Which of 8 crystals of space group P3m1 has a minimum direct gap of 1.7 eV, within 0.1 eV? The minimum direct gap is calculated with G0W0@PBE in VASP 6.6.1, one candidate at a time. Before these calculations, the structures had been relaxed with PBE. The mean atomic mass is already known for every candidate:

<table>
<tr><th>candidate</th><th>mean atomic mass (u)</th></tr>
<tr><td>LiAlO2</td><td>16.5</td></tr>
<tr><td>Ga3InP4</td><td>56.0</td></tr>
<tr><td>AlGaSbP</td><td>62.4</td></tr>
<tr><td>GaBP2</td><td>35.6</td></tr>
<tr><td>MgZn3O4</td><td>35.6</td></tr>
<tr><td>AlBPN</td><td>20.7</td></tr>
<tr><td>ScInPN</td><td>51.2</td></tr>
<tr><td>Al3Sb2As</td><td>66.6</td></tr>
</table>

The search relies on a trend seen in earlier results for crystals of space group P3m1. Those with a higher mean atomic mass mostly have a smaller minimum direct gap.

The first candidate is AlGaSbP. Its minimum direct gap comes out as 0.8 eV.

The result is below the target. A crystal with a lower mean atomic mass is next, ScInPN at 51.2 u, and it gives 1.7 eV.

The result meets the target value 1.7 eV. This crystal is the one sought, found after two runs.